The search determines the pressure at which the minimum direct gap of CS2 (rutile) reaches 3.518 eV to within 0.030 eV, using HSE06+D3 calculations in VASP. Values exist only at 0, 0.5, 1 and 2 GPa, with no intermediate settings.

Initially, at 0 GPa, the value is 4.073 eV. Since the result at the extreme setting was already too high, the search continues on the one remaining side with 0.5 GPa, which gives 3.842 eV. By a straight line through the two latest runs, the target lies at about 1.20 GPa, so 1 GPa is next, giving 3.713 eV. A linear estimate places the target at about 1.76 GPa. The run at the nearest setting, 2 GPa, yields 3.511 eV. As this lies within the tolerance, no further runs are needed. The search took four runs.